The aim here is to find the share of S replaced by Te at which Cd3SeS2 (Cm) has a lattice parameter b of 4.3673 Å, within 0.0200 Å, using SevenNet-l3i5 calculations in SevenNet. No intermediate settings are available, as runs are limited to 0, 25, 50, 75 and 100 %.

The first run, at 75 %, gives 4.4976 Å.

This is too high, and one run does not show which way to go, so a second run is made at 100 %. It gives 4.5899 Å.

A straight line through the last two runs reaches the target at about 40 %. The nearest available setting is 50 %, which gives 4.4087 Å.

Still short of the target, although the direction was correct. A run further on, at 0 %, returns 4.2619 Å.

Drawing a straight line through the two most recent points suggests about 36 %. The closest setting that can be used is 25 %, yielding 4.3328 Å.

The search ends without a match. Settings 25 % and 50 % are adjacent and bracket 4.3673 Å, yet both results fall outside the tolerance. Of the two, 25 % comes closest with 4.3328 Å, and linear interpolation places the target at roughly 36 %.